The question is this. At which strain along [001] under uniaxial stress does the minimum direct gap of BaTiO3 (Amm2) reach 3.005 eV, within 0.010 eV? Calculations with r2SCAN in Quantum ESPRESSO 7.5 will answer it. The crystal structures had been relaxed beforehand with PBEsol. Only the settings -1.5, -0.75, 0, +0.75 and +1.5 % can be computed. Values between them are not available.

A first calculation at 0 % yields 3.048 eV.

The result lies too high. A single run cannot tell us the direction. A second run at +0.75 % gives 3.123 eV.

On a linear estimate, the target lies at about -0.43 %. The nearest setting we can use is -0.75 %. There the value is 2.980 eV.

The settings -0.75 % and 0 % are neighbours, and the target of 3.005 eV lies between their results. Neither result is within the tolerance. The closest is -0.75 %, with 2.980 eV. A straight line between the two results reaches the target at about -0.47 %.